A search over biaxial strain in the (010) plane for a chosen in-plane stress of CoMoB (Pnma)

To find the biaxial strain in the (010) plane at which CoMoB (Pnma) had an in-plane stress of 2.16 GPa, within 0.50 GPa, a series of LAK calculations was run in VASP 6.6.1. Runs were possible at -1, -0.5, +0.5 and +1 % and at no intermediate or further settings.

Starting at −0.5 %, the first result was −2.67 GPa. The value so far was too low. Since more stretching needs more tensile stress, the next run used +1 %, which gave 4.63 GPa. A linear estimate from the last two runs put the target at about +0.49 %, so the next run was made at the nearest available setting, +0.5 %. It gave 2.28 GPa. That value was close enough to 2.16 GPa, and no further runs were made. In total the search took three runs.